This search looked for the pressure at which InPS4 (I-4) had a band gap of 2.24 eV, within 0.01 eV. All runs used PBEsol+D3(BJ) in SIESTA. Before these calculations, the structures were relaxed with PBE. Runs were limited to 0, 1, 2, 3 and 4 GPa, and the answer was sought among these settings only.

The first run, at 0 GPa, gave 2.30 eV. The opening run sat at one end of the range of settings, and its result was too high. That left settings on one side only, and the run at 1 GPa that followed gave 2.27 eV. A linear estimate from the last two runs put the target at about 2.0 GPa, so we ran at 2 GPa, the closest setting available. It gave 2.24 eV. The value fell within the tolerance around the target of 2.24 eV, which ended the search.